My question here is which of 8 crystals of space group I-4 that contain phosphorus reaches a volume per atom of 24.203 Å³, with a tolerance of 0.300 Å³. I answered it by calculating candidates one after another with SevenNet-l3i5+D3(BJ) in SevenNet 0.13.0.

The following table shows the mean atomic mass for each candidate, known in advance.

| candidate | mean atomic mass (u) |
|---|---|
| Zn2GePbP4 | 66.81 |
| Al4GaAsP4 | 37.65 |
| GaIn4P5 | 68.39 |
| GaPO4 | 27.45 |
| AlPO4 | 20.33 |
| Al4GaP5 | 33.25 |
| Al4GaAs4P | 50.83 |
| BPO4 | 17.63 |

For crystals of space group I-4 that contain phosphorus, previous results indicate that the volume per atom is mostly larger when the mean atomic mass is higher. This tells me which candidate to take next.

I began with AlPO4, for which the volume per atom comes out as 15.197 Å³. As the value is too low, I went on to Al4GaAs4P, whose mean atomic mass of 50.83 u is higher. The calculation gives 22.205 Å³. The result is below the target. Moving to a higher mean atomic mass, I took Zn2GePbP4, at 66.81 u, which gives 21.788 Å³. The result for Zn2GePbP4 does not follow the rule of thumb and lies further from the target. The mean atomic mass is therefore not the only factor, and I continue. Since the value falls short of the target, the next candidate should have a higher mean atomic mass. I chose GaIn4P5 (68.39 u) and obtained 24.372 Å³. This crystal is the one sought, and four runs were enough to find it.